The task is to find the strain along [010] under uniaxial stress that gives SiGe4C5 (Cm) a volume per atom of 11.70 Å³. The result may differ from the target by 0.01 Å³. Each run uses PBEsol in VASP. The only settings that can be computed are 0, +0.5, +1 and +1.5 %.

The first run is at 0 %. It gives 11.64 Å³. The last value was too low. It is known that stretching a crystal usually gives it more volume. We therefore try +0.5 %. With this setting the result is 11.67 Å³.

A linear estimate from the last two runs puts the target near +1.00 %. The closest setting that can be used is +1 %. The run there gives 11.70 Å³. The search is complete. At +1 % the result is 11.70 Å³, close enough to 11.70 Å³.